# Finding a crystal with a wanted volume per atom among crystals of three elements

Here we look for a crystal with a volume per atom of 20.57 Å³, within 0.50 Å³, among 15 crystals of three elements. One candidate at a time is calculated with optB88-vdW using CP2K. To guide the choice, the table below gives the known mean atomic mass for every candidate.

```json
[
  {"candidate": "NiCuRu", "structure": "Imm2", "mean atomic mass (u)": 74.44},
  {"candidate": "HfTa2C3", "structure": "Immm", "mean atomic mass (u)": 96.07},
  {"candidate": "Mo2Se3S", "structure": "P-3m1", "mean atomic mass (u)": 76.81},
  {"candidate": "PtSeS", "structure": "P2_1/m", "mean atomic mass (u)": 102.04},
  {"candidate": "Sr2HfO4", "structure": "I4/mmm", "mean atomic mass (u)": 59.68},
  {"candidate": "Ga2AsN", "structure": "Pmn2_1", "mean atomic mass (u)": 57.09},
  {"candidate": "LuPtSb", "structure": "half-Heusler", "mean atomic mass (u)": 163.94},
  {"candidate": "Ga2PN", "structure": "R3m", "mean atomic mass (u)": 46.11},
  {"candidate": "Zn2NiPd", "structure": "Pmmm", "mean atomic mass (u)": 73.97},
  {"candidate": "Rb4IBr3", "structure": "Pm-3m", "mean atomic mass (u)": 88.56},
  {"candidate": "InB3N4", "structure": "Imm2", "mean atomic mass (u)": 25.41},
  {"candidate": "ScTaS6", "structure": "Pm", "mean atomic mass (u)": 52.28},
  {"candidate": "CoPdO2", "structure": "R-3m", "mean atomic mass (u)": 49.34},
  {"candidate": "HfBrN", "structure": "Pmmn", "mean atomic mass (u)": 90.80},
  {"candidate": "HfTi3Ge2", "structure": "I4mm", "mean atomic mass (u)": 77.89}
]
```

Among crystals of three elements, those with a higher mean atomic mass have mostly shown a larger volume per atom in earlier results. That rule guides the choice here. To start, we calculate ScTaS6 and obtain 19.68 Å³. That falls short, so the next candidate is Ga2AsN, with a higher mean atomic mass of 57.09 u. Its result is 17.24 Å³. Here Ga2AsN breaks the rule of thumb, since its result lies further from the target. This shows that mean atomic mass is not everything, so we keep searching. Because the result is too low, we choose Zn2NiPd, whose mean atomic mass of 73.97 u is higher. Its result is 13.39 Å³. The result for Zn2NiPd moved away from the target, against the rule of thumb. So mean atomic mass is not all that counts, and the search continues. Because the result is too low, we choose PtSeS, whose mean atomic mass of 102.04 u is higher. Its result is 20.55 Å³. Here we have found the crystal we wanted, after four runs.